# Finding the biaxial strain in the (0001) plane at which Li2BiSbO6 (R3) has the minimum direct gap we want

Which biaxial strain in the (0001) plane brings the minimum direct gap of Li2BiSbO6 (R3) to 1.62 eV? We accept anything within 0.02 eV. To find out, we run LDA in SIESTA 5.4.2. All structures had already been relaxed with PBEsol. The values here were calculated on those structures. Nothing between the listed points is computed. The available settings are -1.6, -0.8, 0, +0.8 and +1.6 %.

The first run is at -1.6 %. It gives 1.88 eV. With the extreme setting yielding an excessive value in the first run, the remaining candidates all lie on a single side. The subsequent calculation at -0.8 % returns 1.82 eV. The last two runs define a straight line. That line reaches the target around +1.87 %. So we go to +1.6 %, which gives 1.55 eV. A linear estimate from the last two points puts the target near +0.98 %. We run at +0.8 %, the closest available setting. That gives 1.66 eV. We have bracketed 1.62 eV between +0.8 % and +1.6 %. There is no setting between these two. Neither result is close enough. The best we have is +0.8 %, at 1.66 eV. Interpolating linearly, the target would sit at about +1.09 %.

Every run described above is in the next table. The rows follow the order of the runs.

```
strain (%)  minimum direct gap (eV)
-1.6                           1.88
-0.8                           1.82
1.6                            1.55
0.8                            1.66
```